Search over share of Bi replaced by Sb for PtBi2 (Pa-3). Target formation energy: -0.4721 eV/atom within 0.0100 eV/atom. Each run is an r2SCAN calculation in VASP. The available settings are 0, 12.5, 62.5, 87.5 and 100 %. No others can be run.

The first run is at 0 %. It gives -0.2636 eV/atom.

Run one was at an extreme setting. The value was above the target. Only one direction is left to search. 12.5 % was tried next. Result: -0.2928 eV/atom.

Drawing a straight line through the two latest runs points to about 89 %. So the next run is at 87.5 %, which gives -0.4996 eV/atom.

The results at 12.5 % and 87.5 % lie on either side of the target. 62.5 % sits between them and gives -0.4268 eV/atom.

The target of -0.4721 eV/atom is not met by any setting. It lies between the results for 62.5 % and 87.5 %. Both miss the tolerance. 87.5 % gives the closest value, -0.4996 eV/atom. Interpolation suggests about 78 %.